We determine the shear strain between [1-100] and [11-20] at which the band gap of B4PN3 (R-3m) reaches 2.29 eV, within 0.01 eV, using PBE+D3(BJ) calculations in GPAW 26.7.0. Calculations are available only at 0, +1.5, +3 and +4.5 %.

Starting at 0 %, we obtain 2.38 eV.

At the extreme setting the first result was too high, which leaves settings on one side only. The next run, at +3 %, gave 2.29 eV.

This value falls within the tolerance, and no further runs are needed.